### Among crystals of space group C2/m, a crystal with the wanted density

We search 12 crystals of space group C2/m for a density of 4.87 g/cm³, within 0.30 g/cm³, and calculate the density for one candidate at a time with PBEsol in VASP.

Before the search, we collect the known mean atomic mass of every candidate in a table.

| candidate | mean atomic mass (u) |
|---|---|
| Sr2HfSnO6 | 57 |
| Sb4N3F3 | 59 |
| SrLaGa8 | 78 |
| InAu7O4 | 130 |
| ScInSi2O7 | 30 |
| Hf2TaW2C5 | 97 |
| VP2 | 38 |
| Au4PIO4 | 101 |
| TiMo3C4 | 48 |
| AlCuAg | 66 |
| Pb5TeSe4 | 148 |
| LaAlCu2O4 | 45 |

For crystals of space group C2/m, earlier results link a higher mean atomic mass to a higher density in most cases, and this guides the choice.

The search opens with SrLaGa8, which gives 6.44 g/cm³. To bring the result down, we look for a crystal with a lower mean atomic mass. Sb4N3F3, at 59 u, gives 6.34 g/cm³. Since the last value is too high, the next candidate is VP2, with a lower mean atomic mass of 38 u. We obtain 4.71 g/cm³. The search stops here, after three runs, because this crystal meets the target closely enough.